### Finding the pressure that gives Ti (bcc) a chosen density of states near the Fermi level

The question here is at which pressure the density of states near the Fermi level of Ti (bcc) reaches 2.04 states/eV per atom, to within 0.02 states/eV per atom. We answer it with WC calculations in FLEUR. Before these calculations, the structures had been relaxed with another method, PBE. Keep in mind that the search is limited to the settings 0, 5, 10 and 20 GPa, because runs can only be carried out at these.

A first run at 0 GPa returns 2.31 states/eV per atom.

With the starting setting at one extreme and its result too high, the remaining options all lay in one direction. Following that direction, 5 GPa was run next and gave 2.16 states/eV per atom.

The last two runs define a straight line, and it meets the target at about 9.0 GPa. Since 10 GPa is the nearest setting we can use, we run there and find 2.04 states/eV per atom.

The value is within the tolerance, which completes the search after three runs.